## Screening of crystals of two elements for a target density

Which of 10 crystals of two elements has a density of 4.73 g/cm³, within 0.20 g/cm³, is determined by calculating the density for one candidate at a time with PBE+D3(BJ) in the unnamed code. The table below lists the known mean atomic mass of each candidate.

```
candidate  structure  mean atomic mass (u)
InSe        P6_3/mmc                  96.9
AlNi       CsCl type                  42.8
CS2           P4/mmm                  25.4
SnSe       CsCl type                  98.8
TiS          WC type                  40.0
TiO2            Pbcn                  26.6
NbP           I4_1md                  61.9
HfO2          P2_1/c                  70.2
NaCl       rock salt                  29.2
InSb            R-3m                 118.3
```

Earlier results for crystals of two elements show that those with a higher mean atomic mass mostly have a higher density. For crystals of two elements, this is used to guide the choice.

Calculation of the first candidate, NaCl, yields 2.23 g/cm³. With the result too low, HfO2 is calculated next, as its mean atomic mass of 70.2 u is higher. The value obtained is 10.02 g/cm³. A straight-line estimate through the last two results gives a mean atomic mass of about 42.4 u. The nearest remaining candidate, AlNi at 42.8 u, yields 6.09 g/cm³. With the result too high, TiS is calculated next, as its mean atomic mass of 40.0 u is lower. The value obtained is 4.66 g/cm³. The target of 4.73 g/cm³ is met, so this is the crystal that was looked for.